Which pressure gives HfTiO4 (P-4m2) a band gap of 2.407 eV within 0.004 eV? Runs with PBE in CP2K answer this. Calculations can be run at 0, 5, 10 and 20 GPa and at no other settings.

Starting at 0 GPa, the result is 2.369 eV.

Since the first run, at an extreme setting, fell short, the remaining candidates all lie on one side. 5 GPa gives 2.386 eV.

A straight line through the last two results points to about 11.2 GPa. The nearest setting, 10 GPa, gives 2.408 eV.

The search is complete after three runs, as this result lies within tolerance.

Below are all runs, in the order they were made.

| pressure (GPa) | band gap (eV) |
|---|---|
| 0 | 2.369 |
| 5 | 2.386 |
| 10 | 2.408 |